The thickness of a film with (100) faces at which FeCoB2 (Pmn2_1) attains a prescribed net spin moment per atom

This search seeks the thickness of a film with (100) faces for which the net spin moment per atom of FeCoB2 (Pmn2_1) equals 0.359 μB within 0.004 μB. All runs are PBEsol calculations in Quantum ESPRESSO 7.5. Only the settings 4.5, 6, 7.5 and 9 Å are available for calculation.

The search starts at 9 Å, which gives 0.277 μB. At the starting setting, which lies at one end of the range, the value came out too low. All remaining candidates lie on one side of this setting. Of these, 7.5 Å was run next. Its result is 0.278 μB. The change was in the right direction but too small. A run further on, at 4.5 Å, gives 0.361 μB. The deviation from 0.359 μB is within the tolerance. In total, the search took three runs.